### Selecting from crystals that contain indium for a required elastic constant C44

Among 11 crystals that contain indium, we search for one whose elastic constant C44 is 41.61 GPa within 3.00 GPa. The candidates are calculated one by one with PET-MAD-S 1.6, using UPET.

From earlier calculations, the mean nearest-neighbour distance of each candidate is already known. The values are listed below.

| candidate | structure | mean nearest-neighbour distance (Å) |
|---|---|---|
| YSc2InN4 | R3m | 2.297 |
| Y2GaInSe6 | P-3m1 | 2.765 |
| NaInBr4 | R-3m | 2.801 |
| AlGa3In2P6 | P3m1 | 2.393 |
| GaIn5P6 | P3m1 | 2.504 |
| InCuAu2 | P4/mmm | 2.852 |
| LiIn2Pt | Heusler | 2.832 |
| InBi3N4 | Pm-3m | 2.502 |
| Al2Ga3InN6 | P3m1 | 1.936 |
| In4GeSb2Se | I-42m | 2.690 |
| LaAlInN3 | P3m1 | 2.282 |

In crystals that contain indium, as earlier results show, the elastic constant C44 mostly decreases as the mean nearest-neighbour distance becomes larger. This served as our guide in the search.

The search begins with InBi3N4. Its elastic constant C44 is 69.64 GPa. Since the value is too high, the next choice is Y2GaInSe6, with a larger mean nearest-neighbour distance of 2.765 Å. Its result is 12.96 GPa. A straight-line estimate through the latest two results gives a mean nearest-neighbour distance of about 2.632 Å. Of the candidates not yet calculated, In4GeSb2Se lies nearest, at 2.690 Å, and yields 25.91 GPa. The next candidate is chosen with a straight line through the last two results, which meets the target at a mean nearest-neighbour distance of about 2.599 Å. This is closest to GaIn5P6 (2.504 Å), which gives 27.44 GPa. After four runs, the search ends without a match. The results so far and the rule that guided the search both point to a wanted crystal with a mean nearest-neighbour distance between 2.502 Å and 2.504 Å, but none of the candidates not yet tried falls in that range. The closest result was that of GaIn5P6, at 27.44 GPa.